We want the pressure at which NiCuTeSe (R3m) has a density of 8.6 g/cm³. A tolerance of 0.1 g/cm³ is allowed. The runs use AM05 in Quantum ESPRESSO 7.5. Runs are possible only at 0, 4, 8 and 12 GPa.

At 0 GPa, the first run gives 8.0 g/cm³.

So far the value is too low. Physics helps here: pressure raises the density. The next run therefore uses 4 GPa and gives 8.3 g/cm³.

Draw a straight line through the last two points. It hits the target near 8.0 GPa. The next run is at 8 GPa and gives 8.6 g/cm³.

Close enough. The search stops after three runs.